**Screening crystals that contain titanium for a given formation energy**

The aim here is to find, among 16 crystals that contain titanium, one with a formation energy of −1.7230 eV/atom to within 0.1000 eV/atom. Each candidate is calculated in turn using PBE in VASP.

Earlier calculations give the mean nearest-neighbour distance of each candidate, as listed below.

| candidate | structure | mean nearest-neighbour distance (Å) |
|---|---|---|
| ZrTiSi2O8 | I-4m2 | 1.713 |
| TiTa2NbO8 | Cmmm | 2.031 |
| TiNbSi4 | F222 | 2.552 |
| LiTi4TlO8 | F-43m | 2.067 |
| TiHg2O4 | I4/mmm | 2.020 |
| TiSnSe4 | Imma | 2.615 |
| LiTi2GaO6 | P4/mmm | 2.069 |
| Zr2HfTiN4 | Pmm2 | 2.221 |
| TiNb2Co9 | Cmmm | 2.541 |
| HfTiC | Cmmm | 2.181 |
| TiGaCu6 | P4/mmm | 2.604 |
| TiNbSiGe | Pmmn | 2.583 |
| Ti4NiCu5 | P4/mmm | 2.608 |
| SrTiRuPbO6 | P4mm | 2.116 |
| La2ScTiO6 | I4/m | 2.118 |
| Zr2Ti2Si3Ge | Pm | 2.560 |

Among crystals that contain titanium, earlier results indicate that the mean nearest-neighbour distance and the formation energy tend to rise together. This is used to guide the choice. Starting with TiNb2Co9, the calculation gives −0.1990 eV/atom. The last result is too high, which points to a crystal with a smaller mean nearest-neighbour distance. For La2ScTiO6, with 2.118 Å, we get −3.3380 eV/atom. The value falls short, so we move to Zr2HfTiN4, with a larger mean nearest-neighbour distance of 2.221 Å, and obtain −1.6650 eV/atom. That settles it: this is the crystal the search set out to find.